The strain along [010] under uniaxial stress at which the uniaxial stress of KLiTa2O6 (Pmm2) reaches 2.2 GPa, within 0.5 GPa, is sought here by calculations with PBE in VASP 6.6.1. The settings considered here are restricted to -1.6, -0.8, +0.8 and +1.6 %.

The search is begun at +1.6 %, where 4.9 GPa is found.

It is known that more stretching needs more tensile stress. With the current value too high, the calculation was therefore repeated at -0.8 %, which yielded -2.5 GPa.

A linear estimate from the last two runs places the target near +0.72 %. The closest setting available is +0.8 %, and it yields 2.5 GPa.

The target is thus reached within the tolerance, and the search was completed after three runs.

In the table below, the runs are reproduced in the order in which they were made.

```
strain (%)  uniaxial stress (GPa)
1.6                           4.9
-0.8                         -2.5
0.8                           2.5
```